# A crystal with a wanted electron affinity among films with (100) faces

Suppose an electron affinity of 2.5 eV is required, within 0.1 eV. Which of 10 films with (100) faces provides it? We calculate candidates one at a time, using GPAW 26.7.0 with HSE06@PBE. Before these calculations, all structures were relaxed with a different method, r2SCAN. From earlier calculations we already have the band gap for every candidate:

```
candidate	crystal structure	film	band gap (eV)
Li2GePbS4(100)	I-42m	16.2 Å	2.73
Al2O3(100)	C2/m	5.7 Å	6.17
HfSnO4(100)	Cmmm	13.5 Å	3.18
B3P2N(100)	Imm2	9.0 Å	1.98
CaLi2SiO4(100)	I-42m	5.0 Å	5.20
TaAlO4(100)	C2/m	5.8 Å	6.31
NaBF4(100)	Cmcm	3.4 Å	9.76
GaAlAs2(100)	Pmn2_1	8.1 Å	1.75
Na3BiO4(100)	I-42m	13.1 Å	2.35
Cd2TeSe(100)	Pmn2_1	8.9 Å	2.07
```

Among films with (100) faces, earlier results show that the electron affinity is mostly smaller where the band gap is larger. This rule guides the search.

1. Starting with Na3BiO4(100), the calculation gives an electron affinity of 4.8 eV.
2. Too high, then. Next is TaAlO4(100), whose band gap of 6.31 eV is larger, and it yields 2.5 eV.

Since this crystal meets the target, the search is complete after two runs.